Using VASP and PBEsol, a series of runs was performed on AlGa5N6 (P3m1) to locate the biaxial strain in the (0001) plane at which its strain normal to the plane equals −0.598 % within 0.100 %. Calculations are available only at -2.4, -1.2, +1.2 and +2.4 %.

Starting at −1.2 %, the calculation returns 0.587 %.

So far the value is too high. It is known that a crystal that is stretched in a plane usually gets thinner across it. The search therefore continues with +1.2 %, and the result is −0.584 %. As this lies within the tolerance around the target value, −0.598 %, the search stops here after two runs.